### Finding a crystal with a set maximum zone-centre phonon frequency without LO shift among crystals that contain phosphorus

Which of these 9 crystals that contain phosphorus has a maximum zone-centre phonon frequency without LO shift of 683.66 cm⁻¹, within 20.00 cm⁻¹? To answer that, the candidates were calculated one at a time with MACE-MPA-0 in MACE.

The table below lists the bulk modulus for each candidate, as known from earlier calculations.

```
candidate	structure	bulk modulus (GPa)
NaScPBr	R3m	36
Ca4BiPO	I4mm	46
Ga5SbP4	I-4	74
Cu3PTe4	I-42m	48
Al8Sb3As3P2	P3m1	71
Ga2In4As3P3	Cm	62
B2PN	P3m1	187
Al2Ga4PN5	P3m1	129
K2Ca2AsP	P4mm	23
```

A helpful pattern from earlier work on crystals that contain phosphorus is that those with a higher bulk modulus mostly have a higher maximum zone-centre phonon frequency without LO shift. We can use that to decide which candidate to try.

Starting with B2PN, the calculated maximum zone-centre phonon frequency without LO shift is 730.98 cm⁻¹. The value is too high. Going to a lower bulk modulus leads to Al2Ga4PN5 at 129 GPa, which gives 681.71 cm⁻¹. This crystal is the answer, since its result is within the tolerance of the target.